At what strain along [001] under uniaxial stress does the volume per atom of PdPbO2 (Imma) come to 16.02 Å³, within 0.01 Å³? This is settled by calculations with SIESTA using PBE. It should be kept in mind that the available settings are limited to -0.75, 0, +0.75 and +1.5 %.

The opening run is made at 0 % and returns 15.94 Å³. The result so far was too low, and since stretching a crystal usually gives it more volume, the next run used +0.75 %, which gave 15.98 Å³. The last two results, joined by a straight line, point to a setting of about +1.50 %. The nearest one, +1.5 %, gives 16.02 Å³. The result is therefore close enough to the target, and the search concluded after three runs.